### Screening crystals that contain germanium for a specified longitudinal speed of sound

Using PET-MAD-S 1.6 in UPET 0.3.1, we calculate the longitudinal speed of sound of 10 crystals that contain germanium one after the other until one reaches 4.13 km/s within 0.10 km/s.

We know the mean atomic mass of all candidates in advance, as the table below shows.

```json
[
  {"candidate": "ZrTiTa2Si3Ge", "structure": "Pm", "mean atomic mass (u)": 82.2},
  {"candidate": "Si2Ge3SnN8", "structure": "Pm", "mean atomic mass (u)": 36.1},
  {"candidate": "SiGeSn2", "structure": "C222", "mean atomic mass (u)": 84.5},
  {"candidate": "Si4Ge5Sn", "structure": "I-4", "mean atomic mass (u)": 59.4},
  {"candidate": "Hf3Ge3N8", "structure": "C2", "mean atomic mass (u)": 61.8},
  {"candidate": "GeSn", "structure": "P-3m1", "mean atomic mass (u)": 95.7},
  {"candidate": "Ge3Sn", "structure": "P-4m2", "mean atomic mass (u)": 84.1},
  {"candidate": "Cd2Ge2As3P", "structure": "C2", "mean atomic mass (u)": 78.2},
  {"candidate": "SiGeSnN4", "structure": "P2_1/m", "mean atomic mass (u)": 39.4},
  {"candidate": "MgCu2GeSe4", "structure": "I-42m", "mean atomic mass (u)": 67.5}
]
```

The choice of the next candidate follows a trend seen in earlier results for crystals that contain germanium: a higher mean atomic mass mostly comes with a lower longitudinal speed of sound. For GeSn, our first candidate, the calculation yields 3.76 km/s. The value lies below the target. We therefore choose SiGeSn2, with a lower mean atomic mass of 84.5 u, and obtain 3.70 km/s. Here SiGeSn2 departs from the expected trend and moves away from the target, so more than the mean atomic mass matters. The search continues. Since the result falls short of the target, the next candidate has a lower mean atomic mass. We take Cd2Ge2As3P (78.2 u) and find 4.42 km/s. A linear estimate from the last two results places the target near a mean atomic mass of 80.7 u. We take ZrTiTa2Si3Ge, the closest of those left at 82.2 u, and obtain 5.50 km/s. The result for ZrTiTa2Si3Ge moves away from the target, against the rule of thumb, so the mean atomic mass is not all that counts. We continue the search. We are above the target and move to Ge3Sn, whose mean atomic mass of 84.1 u is higher. This gives 4.15 km/s. This crystal matches the target 4.13 km/s and ends the search after five runs.